Our goal here is a strain normal to the plane of -0.35 % for Al4C3 (R-3m), within 0.05 %. We vary the biaxial strain in the (0001) plane and calculate each setting with PBE in GPAW. The runs are limited to -1.6, -0.8, +0.8 and +1.6 %, and nothing in between.

Running first at -0.8 %, we get 0.24 %.

Right now we are too high. Here the physics helps: a crystal that is stretched in a plane usually gets thinner across it. That points us to +1.6 %, which gives -0.48 %.

We take a linear estimate through the last two runs: about +1.17 %. The nearest available setting, +0.8 %, gives -0.24 %.

Here the search runs out of settings. -0.35 % sits between what +0.8 % and +1.6 % give, and those two are neighbours, but each falls outside the tolerance. The best we have is +0.8 % at -0.24 %. A straight line between their results crosses -0.35 % near +1.17 %.